The question was at which biaxial strain in the (001) plane the in-plane stress of InAuS3 (Cc) reaches -0.7 GPa, to within 0.1 GPa. I've tried to answer it with PET-OMAD-S calculations in UPET. The calculations can only be run at -1.5, -0.75, +0.75 and +1.5 %.

A first calculation at +1.5 % came out at 0.6 GPa. So far the value had come out too high. As more stretching needs more tensile stress, the sensible next step was +0.75 %, and that run gave 0.3 GPa. A linear estimate from the last two points puts the target at roughly -1.75 %, so the next run was at -1.5 %, the closest available setting, giving -0.7 GPa. That falls within the tolerance, so no further runs were needed.